# A target minimum direct gap among crystals that contain zinc

Calculations with mBJ in VASP 6.6.1 are run on one candidate at a time to find which of 12 crystals that contain zinc has a minimum direct gap of 3.1 eV, within 0.1 eV. Structural relaxation was done in a separate, earlier step with r2SCAN, and the values here were computed on the resulting structures. For every candidate, the mean atomic mass is known in advance and is listed in the following table.

```
candidate	structure	mean atomic mass (u)
HfZnCu2S4	I-42m	62.4
Sr2ZnN2	I4/mmm	53.7
CaZnC2O6	R-3	22.5
MgZn2O3	P3m1	33.8
ZnCu2GeTe2Se2	P1	84.8
ZnTe	wurtzite	96.5
CaZn3O4	Amm2	37.5
Zn3BeTe4	P-43m	89.4
ZnCdW2O8	P2	56.1
Mg2ZnCd3S6	P2/m	53.6
Zn2CdSe3	P6_3mc	80.0
Mg3Zn2CdO6	Pm	34.3
```

Since earlier results for crystals that contain zinc show that those with a higher mean atomic mass mostly have a smaller minimum direct gap, the mean atomic mass served as a guide in choosing the next candidate. The search starts with Mg3Zn2CdO6, whose minimum direct gap comes out at 2.9 eV. That result is too low, so the next candidate is a crystal with a lower mean atomic mass: MgZn2O3, whose mean atomic mass is 33.8 u. It gives 3.1 eV. This crystal is therefore the one the search was looking for, found after two runs.